Adjusting strain along [001] under uniaxial stress to set the mean nearest-neighbour distance of TiNbSiGe (Pmmm)

Calculations with PET-OMat-S in UPET 0.3.1 were used to find the strain along [001] under uniaxial stress that brings the mean nearest-neighbour distance of TiNbSiGe (Pmmm) to 2.626 Å within 0.001 Å. The computed settings are restricted to 0, +1, +2 and +3 %.

The first run, at 0 %, gives 2.607 Å. It is known that stretching a crystal usually moves its atoms apart. As the value so far is too low, the next run used +2 % and yielded 2.620 Å. A straight line through the last two runs reaches the target at about +2.9 %. The nearest available setting is +3 %, which gives 2.626 Å. With this result inside the tolerance, the search is complete. It required three runs.